## The formation energy of crystals that contain tungsten and the search for a target value

Which of 13 crystals that contain tungsten has a formation energy of -2.30 eV/atom, within 0.09 eV/atom? To answer this, the formation energy was calculated one candidate at a time using PBE in VASP.

The mean nearest-neighbour distance of each candidate is already known from earlier calculations and is listed in the table below.

```json
[
  {"candidate": "HfTi2WC4 (C2/m)", "mean nearest-neighbour distance (Å)": 2.1824},
  {"candidate": "CsRbW4O12 (F-43m)", "mean nearest-neighbour distance (Å)": 2.0951},
  {"candidate": "Al3Ga3WO12 (R3)", "mean nearest-neighbour distance (Å)": 1.9070},
  {"candidate": "IrW (P4/mmm)", "mean nearest-neighbour distance (Å)": 2.7758},
  {"candidate": "Co3Ru3WMo (P-6m2)", "mean nearest-neighbour distance (Å)": 2.5995},
  {"candidate": "Sr2PtWO6 (I4/m)", "mean nearest-neighbour distance (Å)": 2.0977},
  {"candidate": "Al7Pt3WMo (P312)", "mean nearest-neighbour distance (Å)": 2.6925},
  {"candidate": "WO3 (Pbca)", "mean nearest-neighbour distance (Å)": 1.8127},
  {"candidate": "TiW2CN2 (P-6m2)", "mean nearest-neighbour distance (Å)": 2.1743},
  {"candidate": "VW2MoSi8 (P2/m)", "mean nearest-neighbour distance (Å)": 2.5823},
  {"candidate": "AlW (P4/mmm)", "mean nearest-neighbour distance (Å)": 2.7210},
  {"candidate": "Ni4WMo3 (P-6m2)", "mean nearest-neighbour distance (Å)": 2.6528},
  {"candidate": "TaW3 (Ama2)", "mean nearest-neighbour distance (Å)": 2.6355}
]
```

Earlier results for crystals that contain tungsten show that those with a larger mean nearest-neighbour distance mostly also have a higher formation energy, and this trend was used to guide the choice of candidates.

I started with Co3Ru3WMo, and its formation energy comes out as -0.02 eV/atom.

The result is too high, which points to a smaller mean nearest-neighbour distance. The next candidate is therefore Al3Ga3WO12, with a mean nearest-neighbour distance of 1.9070 Å, and it gives -2.25 eV/atom.

This value is sufficiently close to the target, so this crystal is the one the search was aiming for.